In this exercise, the pressure is varied until the volume per atom of Zr4HfO10 (R-3m) equals 10.2 Å³ within 0.1 Å³. The values are calculated with r2SCAN using the unnamed code. Only the settings 0, 5, 10, 15 and 20 GPa may be used for runs. Intermediate values are not accessible.

Starting at 15 GPa, we obtain 10.4 Å³. As the value found so far is too high and pressure lowers the volume per atom, the search continues with 20 GPa. The result at this setting is 10.2 Å³. This value is close enough to 10.2 Å³, and the search is complete after two runs.